Finding the pressure that gives Be (hcp) a wanted c-axis Drude plasma energy

The task: find the pressure at which Be (hcp) has a c-axis Drude plasma energy of 5.01 eV, to within 0.01 eV. Each run is an r2SCAN calculation in the unnamed code. Only the settings 0, 2.5, 5 and 10 GPa are available for runs.

The first run, at 5 GPa, gives 4.96 eV. The result lies below the target. A second run at 2.5 GPa shows which way to go: it gives 4.92 eV. A linear estimate from the last two runs points to about 8.1 GPa, so we run at 10 GPa, the closest setting, and get 5.01 eV. That is close enough to the target of 5.01 eV, and we are done after three runs.